Target shear modulus: a search among crystals that contain zirconium

Which of the 10 crystals that contain zirconium has a shear modulus of 26 GPa, to within 5 GPa? The shear modulus is calculated for one candidate at a time with PET-OMAD-S in UPET. The candidates and their mean nearest-neighbour distance, as found in earlier calculations, are as follows.

| candidate | structure | mean nearest-neighbour distance (Å) |
|---|---|---|
| ZrS | WC type | 2.61 |
| ZrTaV4 | I2_12_12_1 | 2.62 |
| Zr4AgAu | P4/mmm | 2.97 |
| ZrTaC2 | P4/mmm | 2.26 |
| Zr2TiN3 | P2/m | 2.19 |
| ZrInN2 | P4/mmm | 2.29 |
| ZrSi | Cmcm | 2.59 |
| ZrTiGe2 | P-6m2 | 2.62 |
| ZrTiC2 | C2/m | 2.21 |
| ZrTaSi2 | Pmc2_1 | 2.54 |

The choice of candidate is guided by earlier results for crystals that contain zirconium: in these, the mean nearest-neighbour distance and shear modulus mostly move in opposite directions, so a larger mean nearest-neighbour distance points to a lower shear modulus.

First, Zr2TiN3 is calculated, giving 136 GPa. Too high. The next choice is ZrTaV4, whose mean nearest-neighbour distance of 2.62 Å is larger, and it yields 23 GPa. That matches the target within the tolerance, and the search stops.